We search 8 crystals that contain nitrogen for one with a density of states near the Fermi level of 0.54 states/eV per atom, within 0.02 states/eV per atom. One candidate at a time is calculated with r2SCAN+D3(BJ) in the unnamed plane-wave code. The structures used here are not relaxed with the same method. They were relaxed earlier with PBEsol.

For every candidate, the mean atomic mass is already known. It is listed in the table below.

```
candidate  structure  mean atomic mass (u)
TaNbCN          P3m1                 74.97
Al3PN2          P3m1                 23.32
TaRuCN          P3m1                 77.01
Al3AsN2         P3m1                 30.65
VNF             Cmmm                 27.98
ZrTi3N4         C2/m                 36.36
SrCu2N2         P2/m                 48.55
Al3SbN2         P3m1                 38.45
```

Earlier results for crystals that contain nitrogen show that those with a higher mean atomic mass mostly have a higher density of states near the Fermi level. This rule guides the choice of the next candidate. Candidate 1 is Al3PN2, with a calculated density of states near the Fermi level of 0.10 states/eV per atom. To raise the result, we choose a higher mean atomic mass. The candidate TaNbCN (74.97 u) gives 0.55 states/eV per atom. The result lies within the tolerance around the target, which makes this crystal the answer to the search.